Aim: find the biaxial strain in the (111) plane at which NaBr (rock salt) has a mean nearest-neighbour distance of 2.9828 Å, within 0.0020 Å. The runs use PET-MAD-S 1.6 in UPET 0.3.1. The set-up allows -1.5, -0.75, 0, +0.75 and +1.5 % only, so any answer has to come from one of these.

A first calculation at 0 % comes out at 2.9748 Å.

Current result too low. Physically, stretching a crystal usually moves its atoms apart. That points towards +0.75 %, which returns 2.9837 Å.

That is within the tolerance of the target, so the search stops here after two runs.